Which strain along [11-20] under uniaxial stress gives VSi2 (P6_422) a density of 4.71 g/cm³, within 0.01 g/cm³? Runs with PBE in GPAW 26.7.0 settle this. Restrict the search to -4.5, -3, -1.5 and 0 %, since these are the only settings at which runs can be carried out.

Starting at 0 %, the calculation gives 4.61 g/cm³.

At present the value is too low. It is known that stretching a crystal usually lowers its density, so the search moves to −1.5 %. This gives 4.66 g/cm³.

A straight line through the two latest results meets the target near −3.0 %, so the next run is at −3 %: 4.71 g/cm³.

That lies within the tolerance, and the search is complete after three runs.

The table below lists every run described above, in the order in which it was carried out.

```
strain (%)  density (g/cm³)
0                      4.61
−1.5                   4.66
−3                     4.71
```